## Finding the biaxial strain in the (100) plane at which VZn6Mo (P4/mmm) reaches a target density

At what biaxial strain in the (100) plane is the density of VZn6Mo (P4/mmm) equal to 8.04 g/cm³, within 0.01 g/cm³? We answer with PET-MAD-S 1.6 runs in UPET 0.3.1. The search is restricted to 0, +0.8, +1.6 and +2.4 %, since no other settings can be run.

A first run at 0 % yields 8.17 g/cm³. Because stretching a crystal usually lowers its density, a result that is too high calls for +1.6 % next. It gives 8.04 g/cm³. Answer: +1.6 %, which gives 8.04 g/cm³. Two runs were needed in all.